### Tuning the strain normal to the plane of Zr2TiTaSe8 (C2/m) by biaxial strain in the (100) plane

The target is a strain normal to the plane of -0.3 % for Zr2TiTaSe8 (C2/m), with a tolerance of 0.1 %. The setting varied is the biaxial strain in the (100) plane. Each run uses PBE+D3(BJ) in VASP. Only the settings -1.5, -0.75, +0.75 and +1.5 % were available for the runs.

We begin at +1.5 %. The result is -0.7 %. The value obtained so far is too low. Since a crystal that is stretched in a plane usually gets thinner across it, the search moves to -0.75 %. This run gives 0.3 %.

The last two runs suggest, on a straight line, a setting of about +0.60 %. The closest available choice is +0.75 %, which gives -0.3 %. This is close enough to the target value of -0.3 %. The search therefore ends.